The biaxial strain in the (111) plane is varied until the phonon-limited resistivity at 300 K of W (bcc) comes to 5.76 μΩ cm, within 0.05 μΩ cm. The runs use PBEsol in the unnamed code. The available settings are -2, -1, 0, +1 and +2 %, and no others can be run.

The first run, at 0 %, gives 5.18 μΩ cm. Too low so far. To learn the direction, a second run is made at -1 %, giving 4.96 μΩ cm. A straight line through the last two points crosses the target at about +2.6 %. Of the available settings, +2 % is nearest. It gives 5.77 μΩ cm. That lies within the tolerance around the target of 5.76 μΩ cm. The search stops here.